Calculations with PBEsol in the unnamed code are used to find the pressure that brings the minimum optical phonon frequency of LaCu2 (P6/mmm) to 122.8 cm⁻¹ within 0.5 cm⁻¹. Calculations are available only at the following settings: 0, 2.5, 5, 7.5 and 10 GPa.

A first calculation at 7.5 GPa yields 128.1 cm⁻¹.

The result lies above the target. To establish the direction, a second run is carried out at 10 GPa, which yields 129.8 cm⁻¹.

A linear estimate from the last two runs places the target near -0.3 GPa. The run is therefore made at 0 GPa, the closest available setting, and gives 121.8 cm⁻¹.

With the target enclosed by the values at 0 GPa and 7.5 GPa, the search continues at 5 GPa, which yields 126.4 cm⁻¹.

The target falls between the runs at 0 GPa and 5 GPa. The next run is therefore placed at 2.5 GPa and gives 124.5 cm⁻¹.

The target of 122.8 cm⁻¹ lies between the results for the neighbouring settings 0 GPa and 2.5 GPa, but neither result is within the tolerance. The closest is 0 GPa, with 121.8 cm⁻¹. A straight line between the two results reaches the target at about 0.9 GPa.